This section follows a search for the biaxial strain in the (001) plane at which the minimum optical phonon frequency of HfTiCN (P4/mmm) equals 221.3 cm⁻¹ within 1.0 cm⁻¹, using PBE in VASP 6.6.1. Runs exist for -1, 0, +1 and +2 % and for no other settings, so the question has to be answered on this grid.

A first calculation at 0 % yields 214.0 cm⁻¹. That is too low, and a single run does not show which way to move, so a second run follows at +1 %. It gives 204.7 cm⁻¹. From a straight line through the two latest points, the target should lie near −0.8 %. The closest setting available, −1 %, yields 221.1 cm⁻¹. The result therefore meets the target of 221.3 cm⁻¹ within the tolerance, and we end the search.